**Search for the pressure that gives Au4SnPbP4 (Amm2) the wanted lattice parameter a**

Using SIESTA with PBE, a series of runs for Au4SnPbP4 (Amm2) was made to locate the pressure that gives a lattice parameter a of 11.248 Å to within 0.005 Å. At 0, 1, 2 and 4 GPa, and at no other setting, runs could be performed.

A value of 11.352 Å is obtained in the first run, at 0 GPa. Because pressure usually shortens the lattice parameters, a result that is too high points to 2 GPa as the next setting. That run gives 11.296 Å. From a straight line through the two most recent results, the target should be met at roughly 3.7 GPa. At 4 GPa, the nearest available setting, the result is 11.246 Å. The result meets the target of 11.248 Å within the tolerance, which ends the search.